## Lattice parameter b of AgCNO (P2_1/m) as a function of pressure

We want the pressure at which AgCNO (P2_1/m) has a lattice parameter b of 5.929 Å, with a tolerance of 0.010 Å. Each run is an r2SCAN+D3(BJ) calculation in VASP 6.6.1. Only the following settings can be used in a run: 0, 1.5, 3 and 4.5 GPa.

We start at 4.5 GPa. The result is 5.868 Å. The next run uses 1.5 GPa and gives 6.017 Å. This choice follows from two facts: the value so far is too low, and pressure usually shortens the lattice parameters. A linear estimate from the last two runs puts the target near 3.3 GPa. We use the closest available setting, 3 GPa. It gives 5.935 Å. This result is within the tolerance, and the search ends after three runs.